The aim of this search is to find the biaxial strain in the (001) plane at which the volume per atom of Sc3AlN4 (Cmmm) reaches 10.38 Å³, within 0.03 Å³. Each run is a PET-OMAD-S calculation in UPET. No run can be made at settings other than -1.6, -0.8, 0, +0.8 and +1.6 %.

At 0 %, the first calculation gives 10.48 Å³.

A result that is too high can be corrected with a known relation, namely that stretching a crystal usually gives it more volume. Following it, the search continues at -1.6 %, which gives 10.23 Å³.

From the last two runs, a linear estimate puts the target at about -0.64 %. The run is made at -0.8 %, the nearest available setting, and gives 10.36 Å³.

The search is complete after three runs, because this value is within the tolerance.

For reference, the following table gives each run in sequence, as it was performed.

```
strain (%),volume per atom (Å³)
0,10.48
-1.6,10.23
-0.8,10.36
```